# Search of crystals that contain oxygen for a wanted volume per atom

The question was which of 14 crystals that contain oxygen has a volume per atom of 11.77 Å³, within 0.50 Å³. The volume per atom was calculated with PBE in the unnamed code, for one candidate at a time. For each candidate, the mean atomic mass, which was known beforehand, is given in the following table.

<table>
<tr><th>candidate</th><th>structure</th><th>mean atomic mass (u)</th></tr>
<tr><td>ZnTl2O2</td><td>P3m1</td><td>101</td></tr>
<tr><td>AlTl2O4</td><td>Pm</td><td>71</td></tr>
<tr><td>Ge2BiO2</td><td>P6mm</td><td>77</td></tr>
<tr><td>ScNb2O3</td><td>P6/mmm</td><td>46</td></tr>
<tr><td>Ga2O</td><td>P-3m1</td><td>52</td></tr>
<tr><td>B3O</td><td>I4/mmm</td><td>12</td></tr>
<tr><td>SiO2</td><td>I-42m</td><td>20</td></tr>
<tr><td>GeSn2O3</td><td>P4/nmm</td><td>60</td></tr>
<tr><td>Mg3Zn2O3</td><td>P3m1</td><td>31</td></tr>
<tr><td>TaSnO</td><td>P4/mmm</td><td>105</td></tr>
<tr><td>Cu2BO3</td><td>P-3m1</td><td>31</td></tr>
<tr><td>GaO5</td><td>P-3m1</td><td>25</td></tr>
<tr><td>Al2O3</td><td>Pnnm</td><td>20</td></tr>
<tr><td>ZnTe3O</td><td>P6/mmm</td><td>93</td></tr>
</table>

Among crystals that contain oxygen, earlier results indicate that the volume per atom is mostly larger where the mean atomic mass is higher. This served as a guide in the search.

1. First, ZnTe3O was calculated, with a result of 25.20 Å³.
2. Too high a result was obtained, and the next candidate, B3O, was picked for its lower mean atomic mass of 12 u. Its result is 8.38 Å³.
3. Too low a result was obtained, and the next candidate, Mg3Zn2O3, was picked for its higher mean atomic mass of 31 u. Its result is 11.66 Å³.

With this value the target of 11.77 Å³ is reached within the tolerance, and this crystal was taken as the answer after three runs.